A crystal with an electron affinity of 4.32 eV (tolerance 0.10 eV) is sought among 13 films that contain aluminium. Each candidate is calculated in turn, using LDA in SIESTA. Relaxation of the structures had been done with r2SCAN in advance.

Values of band gap for the candidates are known from earlier calculations and are given in the following table.

| candidate | crystal structure | film | band gap (eV) |
|---|---|---|---|
| ScAlN2(010) | Pna2_1 | 3.4 Å | 2.3 |
| Al5SbAs3P(11-20) | R3m | 8.1 Å | 1.0 |
| YAlO3(11-20) | R-3c | 5.3 Å | 4.1 |
| Al2PN(11-20) | P3m1 | 5.2 Å | 1.3 |
| AlGa4InN6(010) | Cm | 4.9 Å | 1.2 |
| Li3AlGa2Se3S3(010) | Cm | 11.0 Å | 2.0 |
| Al2Ga3Sb4As(100) | Imm2 | 8.6 Å | 0.5 |
| Al2GaInN4(100) | I-4 | 6.8 Å | 0.3 |
| Al4GeO8(001) | C2/m | 7.6 Å | 1.8 |
| Al2O3(11-20) | R3m | 6.0 Å | 4.0 |
| AlGaPN(11-20) | P3m1 | 7.0 Å | 1.2 |
| AlGa2SbAs2(11-20) | P3m1 | 4.1 Å | 1.6 |
| GaAlAs2(11-20) | R3m | 6.0 Å | 0.3 |

Among films that contain aluminium, earlier results indicate that a larger band gap mostly goes with a smaller electron affinity. The choice of candidates was guided by this.

For YAlO3(11-20), taken first, the electron affinity is found to be 2.47 eV. The value falls short of the target. A smaller band gap is chosen, that of AlGa2SbAs2(11-20) (1.6 eV), giving 3.74 eV. Linear estimate: band gap about 0.5 eV. The closest remaining candidate is Al2Ga3Sb4As(100), at 0.5 eV. Result: 4.24 eV. With this result the search ends, since this crystal is the one being looked for.